A target band gap of 2.116 eV for Sr2NbBiO6 (I4/m), within 0.007 eV, is approached by varying the pressure, with each run computed using PBEsol in VASP. The search was confined to the discrete settings 0, 2.5, 5 and 7.5 GPa.

At 2.5 GPa, a value of 2.070 eV is obtained. Being too low, this value is followed by a second run at 5 GPa, which is needed to determine the direction of change and gives 2.025 eV. Linear estimation based on the last two runs gives a setting of about -0.1 GPa. The run at 0 GPa, the closest available, results in 2.114 eV. The tolerance is therefore satisfied, and the search was completed after three runs.